**Finding the biaxial strain in the (001) plane that gives Na2Te (antifluorite) a chosen mean nearest-neighbour distance**

Here the biaxial strain in the (001) plane serves as the setting to be tuned. The goal is a mean nearest-neighbour distance of 3.157 Å for Na2Te (antifluorite), within 0.001 Å, as calculated with PBE in Quantum ESPRESSO. The search is restricted to -2.4, -1.6, -0.8 and 0 %, since runs are possible at these settings alone.

A first calculation is made at −0.8 %. It yields 3.168 Å. The last result was too high. The correction follows from the fact that stretching a crystal usually moves its atoms apart. The next run was made at −2.4 %. This gave 3.148 Å. A linear estimate from the last two results points to about −1.68 %. The run at −1.6 %, the closest available setting, gives 3.158 Å. This result lies within the tolerance, so the search ends here.